Among 12 crystals of space group R-3, a crystal with a band gap of 4.33 eV, within 0.20 eV, is sought. Each candidate is calculated in turn with r2SCAN using Quantum ESPRESSO 7.5. The crystal structures had been relaxed beforehand with PBEsol. The table below gives the known mean atomic mass of each candidate.

| candidate | mean atomic mass (u) |
|---|---|
| Sr2LaRuO6 | 51 |
| FeNi3S8 | 41 |
| Li8HfO6 | 22 |
| Sc2O3 | 28 |
| FeCo3S8 | 41 |
| LiNbO3 | 30 |
| Cu2IrReN6 | 59 |
| HfZnO3 | 58 |
| Na8HfO6 | 31 |
| La2AlFeO6 | 46 |
| MgSiO3 | 20 |
| TiMnO3 | 30 |

The choice of candidates follows a trend seen in earlier results for crystals of space group R-3, where a higher mean atomic mass mostly goes with a smaller band gap.

The search starts with Sr2LaRuO6, which gives 1.38 eV. This is below the target, so the next candidate has a lower mean atomic mass: Na8HfO6, with a mean atomic mass of 31 u. It gives 3.23 eV. Since the value falls short of the target, a crystal with a lower mean atomic mass is chosen next. This is Sc2O3, at 28 u, which gives 4.80 eV. Since the value exceeds the target, a crystal with a higher mean atomic mass is chosen next. This is LiNbO3, at 30 u, which gives 4.44 eV. The search ends here, since this crystal meets the target within the tolerance.